**On the choice of biaxial strain in the (110) plane for a specified volume per atom in CdO (zinc blende)**

The target is a volume per atom of 16.44 Å³ for CdO (zinc blende), with a tolerance of 0.02 Å³. The biaxial strain in the (110) plane is varied between runs, each calculated with PBEsol in VASP. At settings other than -2, -1, 0, +1 and +2 %, no runs could be done.

Starting at 0 %, one obtains 16.32 Å³. The current result is too low, and stretching a crystal usually gives it more volume. This fixes the side on which the next setting is chosen. At +2 % the calculation gives 16.54 Å³. Drawing a straight line through the two most recent results gives an estimate of about +1.1 %. At the nearest available setting, +1 %, the value is 16.43 Å³. Since this value satisfies the tolerance, the search terminates after three runs.